### Adjusting biaxial strain in the (100) plane to reach a target in-plane stress in Ca3Zr3Sn2C2 (P-4m2)

The aim of this series is to determine at which biaxial strain in the (100) plane the in-plane stress of Ca3Zr3Sn2C2 (P-4m2) reaches -1.1 GPa, within 0.2 GPa. Calculations with PBEsol in VASP are used to answer this. It should be noted that results can be obtained only at -1, -0.5, +0.5 and +1 %.

The initial run was made at +1 % and produced 2.0 GPa. The value obtained so far is too high. Since more stretching needs more tensile stress, the next run was made at +0.5 %, which gives 1.0 GPa. A straight line through the last two runs reaches the target at about -0.55 %. The nearest available setting is -0.5 %, which gave -1.1 GPa. This lies within the tolerance of the target, and the search is concluded after three runs.

The following table records each of these runs in the sequence in which it was performed.

| strain (%) | in-plane stress (GPa) |
|---|---|
| 1 | 2.0 |
| 0.5 | 1.0 |
| -0.5 | -1.1 |